The target is a mean nearest-neighbour distance of 2.7846 Å, within 0.0400 Å, among 14 crystals of three elements. Each candidate is calculated in turn with PET-OMAD-S, using UPET.

Below, the candidates appear with their mean atomic mass, which is known in advance.

```
candidate         structure  mean atomic mass (u)
SrCd2Si2             I4/mmm                 73.72
SrSnO3               I4/mcm                 50.87
SrHfO3     cubic perovskite                 62.82
Zn4SO3                Pm-3m                 42.70
SiGeSn                P-3m1                 73.14
MgV2O6                 C2/m                 24.69
BaPbO3     cubic perovskite                 78.51
Mg2SiO4              spinel                 20.10
Ge3SnTe4               C2/m                105.88
Al5GaAs6               P31m                 54.51
Zr8C7N                Fm-3m                 51.74
TiNb2Al              P4/mmm                 65.17
Ta4BC                  I422                124.44
Ag6RhIr               P-6m2                117.79
```

Within crystals of three elements, earlier results link a higher mean atomic mass to a larger mean nearest-neighbour distance in most cases, which guides the choice of candidates.

SrCd2Si2 comes first. Its mean nearest-neighbour distance is 2.6994 Å. Since the result falls short of the target, BaPbO3 follows, its mean atomic mass being higher at 78.51 u. The result is 2.3258 Å. The rule of thumb fails for BaPbO3, whose result moved away from the target. The search continues with this in mind, as mean atomic mass is not all that matters. With the result too low, Ag6RhIr is chosen for its higher mean atomic mass of 117.79 u. It returns 2.7973 Å. That value meets the target of 2.7846 Å, so this crystal is the one looked for.